### Selecting among films that contain titanium by surface energy

Which of 14 films that contain titanium has a surface energy of 3.044 J/m², within 0.090 J/m²? The surface energy is determined for one candidate at a time with CP2K using PBE. Previous calculations have established the mean nearest-neighbour distance for each candidate, and the table that follows gathers these results.

```
candidate,crystal structure,film,mean nearest-neighbour distance (Å)
TiAl(110),P4/mmm,14.0 Å,2.8021
TiN(001),rock salt,8.4 Å,2.0523
Ti2NbN3(010),Immm,8.6 Å,2.0878
Ti2CN(110),P4/mmm,4.2 Å,2.0742
TiO2(110),I4_1/amd,5.4 Å,1.8231
TiPdSi2(100),P2_1/m,9.7 Å,2.4537
TiCu(001),P4/nmm,5.9 Å,2.6014
TiAl3CuPt(010),Amm2,5.5 Å,2.6265
HfTiN2(110),P4/mmm,10.9 Å,2.1513
HfTiCN(110),P4/mmm,4.5 Å,2.1356
TiTa2C3(001),Immm,9.4 Å,2.1548
TiGeO4(010),Cmmm,6.4 Å,1.8624
TiRh2W(110),P4/mmm,3.9 Å,2.5413
TiSi(100),Pnma,13.1 Å,2.4696
```

Earlier results for films that contain titanium point to a common trend: where the mean nearest-neighbour distance is larger, the surface energy is mostly higher as well. This relation guided the choice of candidates.

The first calculation, for TiTa2C3(001), returns 3.772 J/m². The value lies above the target, which points to a candidate whose mean nearest-neighbour distance is smaller. For TiGeO4(010), with 1.8624 Å, the result is 0.599 J/m². The linear estimate points to a mean nearest-neighbour distance of about 2.0877 Å, and among the crystals still available Ti2NbN3(010), at 2.0878 Å, lies closest. It gives 1.325 J/m². Because the last value is too low, HfTiN2(110) is chosen next for its larger mean nearest-neighbour distance of 2.1513 Å, yielding 1.345 J/m². After four runs, the search ends without a match. Both the accumulated results and the selection rule point to a mean nearest-neighbour distance between 2.1513 Å and 2.1548 Å for the sought crystal, but no remaining candidate lies in this range, and the nearest result, 3.772 J/m², belongs to TiTa2C3(001).